# AlCo (CsCl type): finding the biaxial strain in the (001) plane for a given Fermi velocity

Search for the biaxial strain in the (001) plane that brings the Fermi velocity of AlCo (CsCl type) to 3.140 ×10⁵ m/s, within 0.005 ×10⁵ m/s. The values are calculated with PBE in Elk. Only the following settings are available: -1, -0.5, 0, +0.5 and +1 %.

First run: 0 %, giving 3.123 ×10⁵ m/s.

This is too low. One run does not show the direction. A second run at +0.5 % gives 3.092 ×10⁵ m/s.

By a linear estimate the target lies near -0.27 %. The nearest setting available is -0.5 %. Result: 3.139 ×10⁵ m/s.

The tolerance is met. The search stops here.